This entry searches 11 crystals that contain cadmium for a minimum optical phonon frequency of 30.5 cm⁻¹ within 2.0 cm⁻¹, calculating one candidate at a time by MACE-MPA-0+D3(BJ) in MACE 0.3.16. I list the mean nearest-neighbour distance of each candidate as found in earlier calculations.

```
candidate	structure	mean nearest-neighbour distance (Å)
Cd2HgS3	Imm2	2.5461
Cs2CdS2O6	R-3m	1.9221
HgCdTe2	P3m1	2.8329
MgCd4Te2Se3	R3m	2.6890
Zn3CdO4	P-43m	2.0239
Zn3CdO4	R-3m	2.1809
Cd2TeSe	P-4m2	2.7131
MgZn4CdO6	Cm	1.9934
Mg2ZnCdO4	Pm	1.9928
Mg3Cd3Se5S	P3m1	2.5650
AlCd2AgTe4	I-42m	2.7005
```

For crystals that contain cadmium, earlier results show that a lower minimum optical phonon frequency mostly comes with a larger mean nearest-neighbour distance. This guides my choice among the candidates.

Cs2CdS2O6 comes first and gives 72.0 cm⁻¹.

To bring the value down I take Cd2HgS3, whose mean nearest-neighbour distance of 2.5461 Å is larger. It yields 29.2 cm⁻¹.

With this result the crystal matches the target, and I stop.